## Finding the biaxial strain in the (001) plane at which Ti2N2O (Cc) reaches a set minimum direct gap

The aim is to find the biaxial strain in the (001) plane at which Ti2N2O (Cc) has a minimum direct gap of 1.428 eV, to within 0.007 eV. The runs use LDA in SIESTA 5.4.2. These calculations start from structures that had already been relaxed with PBE. We can only run the calculations at -3.6, -2.4, -1.2 and 0 %.

The search opens with a run at -3.6 %, which gives 1.527 eV. The value from the first run, made at the extreme setting, is too high. With only one direction left, we take -2.4 % next. The result is 1.469 eV.

A linear estimate based on the last two runs gives -1.6 %. Next is -1.2 %, the closest available setting, with a result of 1.426 eV. That result is close enough to the target of 1.428 eV, and we stop after three runs.